I am searching for the biaxial strain in the (0001) plane that brings the minimum direct gap of GaAlP2 (P3m1) to 1.69 eV, within 0.03 eV. Each run is a PBE+D4 calculation in VASP. All geometries come from an earlier relaxation with PBE. Runs are possible at -2, -1, 0, +1 and +2 % and at no other setting.

Starting at 0 %, I get 1.54 eV. That is too low, and one run does not tell me which way to go, so I made a second run at +2 %. It gives 1.24 eV. The last two runs, joined by a straight line, point to about −1.0 %. The closest I can take is −1 %, which gives 1.68 eV. Close enough to 1.69 eV. Search done.